Here we look for a crystal with a density of 4.839 g/cm³, within 0.200 g/cm³, among 15 crystals that contain sulfur. One candidate at a time is calculated with r2SCAN using VASP.

The mean atomic mass of each candidate is already known, as listed in the table below.

| candidate | structure | mean atomic mass (u) |
|---|---|---|
| ZnCd3S4 | P3m1 | 66.4 |
| Cu3S2 | P4mm | 51.0 |
| ScAg2BiS4 | P2/m | 74.7 |
| ZrWSn2Se4S4 | C2/m | 79.7 |
| Mg5Se4S | Immm | 46.9 |
| LaScB2S6 | R-3 | 39.8 |
| Li2MgSnS4 | Pc | 35.6 |
| Ca2MgS3 | P-3m1 | 33.4 |
| K2Sr8Si3S5 | Fmm2 | 56.9 |
| CdHg5Te2Se2S2 | C2 | 132.7 |
| Ba2CdS3 | Pnma | 80.5 |
| NaMoSO | R3m | 41.7 |
| GaAgSeS | I2_12_12_1 | 72.2 |
| Pb4Te2SeS | P3m1 | 149.4 |
| Hg3Te2S | P-3m1 | 148.2 |

For crystals that contain sulfur, earlier results show a common pattern: when the mean atomic mass is higher, the density is mostly higher as well. Let's use that to pick candidates.

1. We begin with Li2MgSnS4. Its calculated density is 2.660 g/cm³.
2. This is too low, so a crystal with a higher mean atomic mass is taken next: Ba2CdS3, with 80.5 u. It gives 4.707 g/cm³.

This crystal matches the target, which ends the search after two runs.